A target Debye temperature among crystals that contain selenium

Which of 11 crystals that contain selenium reaches a Debye temperature of 157 K, within 3 K? To answer this, the Debye temperature is computed with PET-OMat-S in UPET for one candidate at a time. Each candidate's volume per atom has been calculated before, and the table below summarizes these results.

\begin{tabular}{lrr}
\hline
candidate & structure & volume per atom (Å³) \\
\hline
Mg6Te5Se & P31m & 33.1 \\
HgSn2Se3 & P-3m1 & 26.8 \\
Mg5Se2S3 & R3m & 24.6 \\
CaMgGaAgSe4 & I-4 & 28.4 \\
ZnHgSe2 & P3m1 & 27.1 \\
Cd5SeS4 & Cm & 26.9 \\
Sn2SeS & R-3m & 26.4 \\
GeSn2TeSe3 & P1 & 28.4 \\
BiSb3Te3Se3 & Cm & 33.4 \\
MgCd3HgSe5 & Cm & 29.5 \\
ScTlSe2 & R-3m & 26.6 \\
\hline
\end{tabular}

Among crystals that contain selenium, earlier results show that those with a larger volume per atom mostly have a lower Debye temperature. This guides the choice of the next candidate. The search starts with Cd5SeS4, and the calculation gives 212 K. This is too high, so the next candidate should have a larger volume per atom. The choice is MgCd3HgSe5, whose volume per atom is 29.5 Å³, and it gives 182 K. Since the result lies above the target, a crystal with a larger volume per atom is taken next: Mg6Te5Se, at 33.1 Å³, which gives 197 K. Contrary to the rule of thumb, Mg6Te5Se lands further from the target, so the volume per atom cannot be the only factor. The search goes on. With the last result too high, BiSb3Te3Se3 is chosen next for its larger volume per atom of 33.4 Å³. Its calculation gives 156 K. This crystal is therefore the one the search was looking for, and the search ends after four runs.